Calculations with AM05 (VASP) were used to establish which strain along [001] under uniaxial stress brings the mean nearest-neighbour distance of Al3SbAs2 (I-4m2) to 2.5118 Å, with a tolerance of 0.0004 Å. At -1.5, -0.75, 0, +0.75 and +1.5 %, and at no other setting, runs could be performed.

At -1.5 %, the initial value is 2.5081 Å. It is known that stretching a crystal usually moves its atoms apart. With the current value too low, -0.75 % is chosen next and yields 2.5100 Å. Joining the last two runs by a straight line gives an estimate of about -0.04 %, and the closest setting that can be used, 0 %, gives 2.5120 Å. With this value inside the tolerance, the search is complete.